Using VASP and r2SCAN, we look for the share of Pb replaced by Mg at which the calculated lattice parameter a of PbS (rock salt) equals 5.2922 Å, allowing a deviation of 0.0500 Å. The set of possible settings is fixed: runs can be made at 0, 25, 50, 75 and 100 %, but not at any other value.

As a starting point we take 75 %, and the result is 5.4631 Å.

Because the result is too high and a single run says nothing about the direction, we add a run at 100 %. The result is 5.1928 Å.

Since 75 % and 100 % are neighbouring settings and neither of their results comes within the tolerance of the target, there is nothing left to try, even though the target of 5.2922 Å lies between them. We therefore record 100 %, with 5.1928 Å, as the closest setting, and note that linear interpolation puts the target at about 91 %.